### Search over biaxial strain in the (0001) plane for a target strain normal to the plane of Al3InAs4 (R3m)

The task is to find the biaxial strain in the (0001) plane at which Al3InAs4 (R3m) has a strain normal to the plane of 0.8 %, within 0.1 %. The calculations use PBE in VASP 6.6.1. Runs are possible only at -1.6, -0.8, +0.8 and +1.6 %.

The search begins at -0.8 %, which gives 0.4 %. So far the value is too low. It is known that a crystal that is stretched in a plane usually gets thinner across it. This points to -1.6 % as the next setting. The result is 0.8 %. This is within the tolerance. The search ends.